To find a crystal with a minimum direct gap of 4.47 eV, within 0.20 eV, among 9 crystals that contain magnesium, the candidates are calculated successively with LDA in GPAW. The geometries were not optimised in this step, having previously been relaxed with PBEsol. The mean atomic mass of each candidate, already known, is listed in the following table.

| candidate | structure | mean atomic mass (u) |
|---|---|---|
| MgBe2H6 | C222 | 5.4 |
| MgZn5Te3S3 | P3m1 | 69.2 |
| Mg2GeO4 | I-42d | 26.5 |
| LiMgN | Pnma | 15.1 |
| Mg2ZnCdS4 | Pm | 44.3 |
| Mg3Zn2SnO6 | Cm | 34.9 |
| Mg3CdO4 | Amm2 | 31.2 |
| MgHg2S3 | I-4m2 | 86.9 |
| MgAg2SiS4 | I-4 | 49.5 |

Earlier results for crystals that contain magnesium show that those with a higher mean atomic mass mostly have a smaller minimum direct gap, and this guides the choice of candidates. Mg3CdO4 is calculated first and gives 1.70 eV. Since the value falls short of the target, the next candidate should have a lower mean atomic mass. The choice falls on MgBe2H6 (5.4 u), which gives 5.18 eV. A linear estimate from the last two results suggests a mean atomic mass of roughly 10.7 u. Among the candidates left, LiMgN (15.1 u) is nearest, and its calculation yields 2.35 eV. On the basis of the results obtained so far and the criterion that guided the search, the desired crystal would be expected to have a mean atomic mass between 5.4 u and 15.1 u. None of the remaining candidates falls within this interval, and the search therefore ends without a match. The closest result was that of MgBe2H6, at 5.18 eV.